### Crystals of space group Pmmm: screening for a given maximum atomic spin moment

I looked for a crystal among 12 crystals of space group Pmmm with a maximum atomic spin moment of 2.20 μB, give or take 0.07 μB. Each candidate was calculated in turn with LDA in the unnamed code. I collected the volume per atom of the candidates from earlier calculations in this table:

| candidate | volume per atom (Å³) |
|---|---|
| Mn2FeCo | 10.39 |
| MnAlNiRh | 12.22 |
| MnCoNiPt | 11.48 |
| MnAlNiIr | 12.36 |
| MnZnNiRh | 12.04 |
| FeCoNiPt | 11.55 |
| Mn2CoPd | 11.65 |
| Mn2CoRu | 11.22 |
| MnInNiRh | 13.72 |
| CoNiCuPt | 11.56 |
| Co4Ni3Cu | 10.16 |
| MnGaNiRh | 12.26 |

In earlier results for crystals of space group Pmmm, the maximum atomic spin moment is mostly larger when the volume per atom is larger. This trend guides the choice. First candidate: CoNiCuPt, with 1.63 μB. Below the target, so I went to a larger volume per atom. MnGaNiRh (12.26 Å³) gives 3.39 μB. A straight line through the last two results puts the target at a volume per atom of about 11.79 Å³. The nearest candidate left is Mn2CoPd (11.65 Å³), and it gives 2.17 μB. This is the crystal I was looking for, so the search ends here.